### Search over share of Al replaced by Sc for a given transverse speed of sound of AlN (wurtzite)

Using UPET 0.3.1 with PET-OMAD-S, a series of runs is made to locate the share of Al replaced by Sc at which the transverse speed of sound of AlN (wurtzite) matches 4.53 km/s to within 0.07 km/s. Only the settings 0, 25, 50 and 75 % are available for these runs.

Starting at 25 % yields 4.83 km/s. This is above the target, and a single run does not show which way to move, so a second run is made at 0 %. It gives 6.00 km/s. Since the value moved further from the target, the next run goes the other way, to 50 %. The result is 4.75 km/s. Still short of the target, though heading the right way, so the next run goes on to 75 %. The result is 4.57 km/s. With this the target of 4.53 km/s is met to within tolerance, and no further runs are needed.